# Density across crystals that contain magnesium: finding a suitable candidate

Target: a density of 3.7 g/cm³, within 0.1 g/cm³. Candidates: 11 crystals that contain magnesium. Method: MS2 in VASP, one crystal per run. Each candidate's mean atomic mass is known beforehand and appears in the table below.

| candidate | structure | mean atomic mass (u) |
|---|---|---|
| KNdMgHg | F-43m | 102.1 |
| Mg2CdN2 | P-3m1 | 37.8 |
| MgPbSe2 | P6_3mc | 97.4 |
| Mg3Sn | Cu3Au type | 47.9 |
| Mg2SeS | P-4m2 | 39.9 |
| MgPd | CsCl type | 65.4 |
| Mg2Ge | antifluorite | 40.4 |
| Mg5CdO6 | C2/m | 27.5 |
| MgSiO3 | Imm2 | 20.1 |
| LiNdMgHg | F-43m | 94.0 |
| Mg3CdSeS3 | Amm2 | 45.1 |

For crystals that contain magnesium, previous results indicate that the density mostly rises with the mean atomic mass: a higher mean atomic mass tends to mean a higher density. The choice of candidate follows this trend.

First up is Mg2Ge, with a calculated density of 3.1 g/cm³. Since the value is too low, the next choice is Mg3Sn, whose mean atomic mass of 47.9 u is higher. It yields 3.6 g/cm³. This is close enough to the target, and the search among the candidates ends here after two runs.